The search seeks, among 12 crystals that contain indium, one with a minimum direct gap of 0.81 eV to within 0.10 eV, calculating each candidate in turn with HSEsol in VASP 6.6.1. Structures had previously been relaxed with PBEsol. For each candidate the mean atomic mass is known beforehand:

| candidate | mean atomic mass (u) |
|---|---|
| Na2ScInF6 (Fm-3m) | 31.97 |
| Lu2GaInO6 (P-6m2) | 63.05 |
| YSc2InN4 (I-4m2) | 43.71 |
| InHF2 (P4/mmm) | 38.46 |
| GaInAs2 (P-4m2) | 83.60 |
| In2AsP (Pmn2_1) | 83.88 |
| AlGaIn2O6 (P-6m2) | 42.23 |
| InAlN2 (P4/mmm) | 42.45 |
| In5BN6 (P3m1) | 55.75 |
| ScGa2InO6 (P-3m1) | 39.52 |
| InN (zinc blende) | 64.41 |
| InCuW2O8 (P2) | 56.17 |

In earlier results for crystals that contain indium, those with a higher mean atomic mass mostly showed a smaller minimum direct gap. Candidates are chosen with this in mind.

1. The first candidate, YSc2InN4, gives a minimum direct gap of 1.76 eV.
2. The value is too high. In5BN6 is calculated next, because its mean atomic mass of 55.75 u is higher. The result is 0.77 eV.

It is thus the crystal sought, found after two runs.